Calculations with PBEsol in VASP are carried out at several values of the share of S replaced by Te until the volume per atom of Mg2HgSeS2 (P3m1) lies within 0.40 Å³ of 31.47 Å³. Only the settings 0, 12.5, 50, 87.5 and 100 % may be used for the runs.

A first run at 87.5 % gives 30.63 Å³. The result lies below the target. To learn which way to go, a second calculation is made at 12.5 %, giving 25.37 Å³. From the last two runs, a linear estimate puts the target at about 99 %. At 100 %, the nearest setting to this, the result is 31.67 Å³. This falls within the tolerance of the target, so the search ends.

For reference, the runs are set out below in the order in which they were made.

\begin{tabular}{lr}
\hline
share replaced (\%) & volume per atom (Å³) \\
\hline
87.5 & 30.63 \\
12.5 & 25.37 \\
100 & 31.67 \\
\hline
\end{tabular}